Screening crystals that contain indium by band gap

Which of 8 crystals that contain indium has a band gap of 1.977 eV, within 0.040 eV? Candidates are calculated one by one with PBEsol in Quantum ESPRESSO. Known mean atomic mass for each candidate:

<table>
<tr><th>candidate</th><th>mean atomic mass (u)</th></tr>
<tr><td>In4Au (Ccce)</td><td>131.2</td></tr>
<tr><td>Al3In3AsP5 (P3m1)</td><td>54.6</td></tr>
<tr><td>In2CdSe4 (I-4)</td><td>94.0</td></tr>
<tr><td>In2SiSnO7 (Cm)</td><td>44.4</td></tr>
<tr><td>Ga2In3SbAs4 (Imm2)</td><td>90.5</td></tr>
<tr><td>ScGa4In3N8 (P1)</td><td>48.8</td></tr>
<tr><td>ZrIn3N4 (Pm-3m)</td><td>61.5</td></tr>
<tr><td>GaInCu2W4O16 (C2)</td><td>54.3</td></tr>
</table>

Earlier results for crystals that contain indium show that a higher mean atomic mass mostly comes with a smaller band gap. This guides the choice of candidate. First candidate: GaInCu2W4O16. Band gap: 0.746 eV. Result too low. Next candidate In2SiSnO7, mean atomic mass 44.4 u, lower than before. Result 1.999 eV. Target met. This crystal ends the search after two runs.